Which of the crystals that contain barium has the wanted band gap

We look for a crystal among 12 crystals that contain barium with a band gap of 4.68 eV, to within 0.20 eV. Each candidate is calculated separately, using r2SCAN in the unnamed plane-wave code.

Each candidate's mean atomic mass is known in advance. The values are:

| candidate | structure | mean atomic mass (u) |
|---|---|---|
| BaCaLi2Bi2 | P-3m1 | 102 |
| Ba2CdAs2 | Cmc2_1 | 107 |
| BaZr2SnO6 | I-42m | 53 |
| BaSrCd4Sb4 | P2/m | 116 |
| BaPdS2O | Cmcm | 65 |
| BaCaGaRuO6 | F-43m | 44 |
| BaSc2B2O7 | R32 | 30 |
| Ba3Nb2ZnO9 | P-3m1 | 54 |
| BaMgCd4Sb4 | P2/m | 110 |
| Ba3MgNb2O9 | P-3m1 | 51 |
| BaNa2SiS4 | I-42m | 42 |
| BaSrZrHfO6 | Pmmm | 59 |

The search is guided by a trend seen in earlier results for crystals that contain barium. Those with a higher mean atomic mass mostly have a smaller band gap.

1. The search begins with Ba3Nb2ZnO9, whose band gap is 3.36 eV.
2. Since the value is too low, we pick BaSc2B2O7, whose mean atomic mass is lower at 30 u. The calculation gives 4.64 eV.

This crystal therefore meets the target of 4.68 eV, and the search is complete after two runs.